## Looking among films that contain arsenic for one with the wanted electron affinity

The question here is which of 13 films that contain arsenic has an electron affinity of 3.35 eV, within 0.04 eV. The electron affinity is calculated with HSE06 in VASP, one candidate at a time. I should mention that the geometries were relaxed with LDA before these calculations were done.

From earlier calculations, the band gap of each candidate is already known. Here they are:

```
candidate        crystal structure                    film  band gap (eV)
AlGaSbAs(11-20)               P3m1                   8.3 Å           1.63
GaInAsP(11-20)                 R3m                   4.0 Å           2.40
ZnGeAs2(110)                     –  8 Å, As at the surface           0.94
GaAlAs2(11-20)                 R3m                   6.0 Å           0.80
In3AsP2(11-20)                P3m1                   8.3 Å           1.89
GaAs(110)                     Pa-3                  12.2 Å           0.76
Al2BiAs(11-20)                 R3m                   8.4 Å           1.21
In3As2P(010)                  Imm2                  19.0 Å           1.40
B2SbAs(11-20)                  R3m                   3.5 Å           1.83
Zn2Ge2As3P(110)                  –   8 Å, P at the surface           1.03
CaBe2As2(11-20)              P-3m1                   7.6 Å           1.95
In3SbAsP(100)                 Imm2                   4.3 Å           1.77
Zn2AsBr(11-20)                 R3m                   8.1 Å           2.11
```

Among films that contain arsenic, a larger band gap has mostly gone with a smaller electron affinity in earlier results. That helped decide which candidate to try.

The first calculation, for In3As2P(010), gave 3.88 eV.

Too high, so the search moved to a larger band gap. The next candidate, In3AsP2(11-20) with 1.89 eV, gave 3.63 eV.

Since the result is above the target, I moved to a larger band gap and took Zn2AsBr(11-20) (2.11 eV), which gave 3.57 eV.

The value is too high, so the next choice was GaInAsP(11-20), whose band gap is larger at 2.40 eV. It came out at 3.35 eV.

Since that is close enough to 3.35 eV, this crystal is the one the search was meant to find, and the search ends after four runs.